Here the task is to find which biaxial strain in the (0001) plane gives AlN (wurtzite) a minimum direct gap of 3.84 eV, within 0.04 eV, and PBE calculations in VASP 6.6.1 do the work. Keep in mind, though, that runs are possible at -2, -1, 0, +1 and +2 % and nowhere in between.

We start at 0 %, which gives 4.06 eV.

Too high, but one run alone doesn't show the direction, so we try -2 % next and get 4.39 eV.

A straight line through the last two runs reaches the target at about +1.3 %. The nearest setting we can use is +1 %, and it gives 3.85 eV.

This lands close enough to 3.84 eV, so we are done after three runs.